### The substitution energy across oxygen-doped crystals and the search for a match

We searched 10 oxygen-doped crystals for a substitution energy of -1.444 eV (within 0.100 eV). The substitution energy of each candidate was computed in turn with PBEsol in VASP 6.6.1.

We start from the distance to the site's neighbours values of the candidates, which earlier calculations have already provided.

\begin{tabular}{lrrr}
\hline
candidate & crystal structure & defect & mean distance to neighbours (Å) \\
\hline
In3As2N & P3m1 & O-doped, cell of 24 atoms & 2.530 \\
Ga2PN & P3m1 & O-doped, cell of 32 atoms & 2.149 \\
Zr2HfCN2 & P3m1 & O-doped, cell of 24 atoms & 2.350 \\
GaAlN2 & P-4m2 & O-doped, cell of 32 atoms & 1.992 \\
Nb2N & P-31m & O-doped, cell of 27 atoms & 2.162 \\
TaNb5C6 & R32 & O-doped, cell of 24 atoms & 2.176 \\
WN & WC type & O-doped, cell of 36 atoms & 2.307 \\
AlB5N6 & R3 & O-doped, cell of 48 atoms & 1.572 \\
Ti8CN3 & Cmmm & O-doped, cell of 24 atoms & 2.071 \\
WB2 & P6\_3/mmc & O-doped, cell of 48 atoms & 1.777 \\
\hline
\end{tabular}

Among oxygen-doped crystals, a larger distance to the site's neighbours has mostly gone together with a lower substitution energy in earlier results. This trend guides which candidate we try next. First in line is O-doped AlB5N6. Its substitution energy is 1.270 eV. This is too high, so we turn to a crystal with a larger distance to the site's neighbours: O-doped GaAlN2, whose distance to the site's neighbours is 1.992 Å. It gives -0.633 eV. From a linear estimate based on the last two results, the target corresponds to a distance to the site's neighbours near 2.171 Å. The closest remaining candidate is O-doped TaNb5C6 (2.176 Å), which yields -2.474 eV. A linear estimate from the two latest results points to a distance to the site's neighbours around 2.073 Å, and O-doped Ti8CN3 (2.071 Å) is the nearest candidate still left. It gives -1.518 eV. The result falls within the tolerance, so this is the crystal the search was after.